### Minimum direct gap of WMoTe3Se (P3m1) as a function of biaxial strain in the (0001) plane

Goal: find the biaxial strain in the (0001) plane at which WMoTe3Se (P3m1) has a minimum direct gap of 0.776 eV, within 0.010 eV. We use rev-vdW-DF2 calculations in VASP. Values are available at -2.25, -1.5, -0.75 and 0 %. Other settings have no entries.

The first run, at 0 %, gives 0.704 eV.

The first run used a setting at one end of the range. Its result was too low. Only settings on one side are left. The next run uses -1.5 % and gives 0.850 eV.

By a straight line through the last two points, the target lies at about -0.74 %. Nearest setting: -0.75 %. Result: 0.775 eV.

This is within the tolerance. The search ends here.